Finding the share of Cl replaced by I at which CsPbCl3 (cubic perovskite) reaches the wanted density

I wanted to find the share of Cl replaced by I at which CsPbCl3 (cubic perovskite) has a density of 4.921 g/cm³ (tolerance 0.040 g/cm³), so I ran UPET with PET-OMAD-S at several settings. The settings available to me are 0, 33.3, 66.7 and 100 %, and nothing in between.

My first run, at 66.7 %, gave 4.753 g/cm³.

This was too low. To see which way the value moves, I ran 100 % as well and got 4.919 g/cm³.

Close enough to the target, so I stopped here.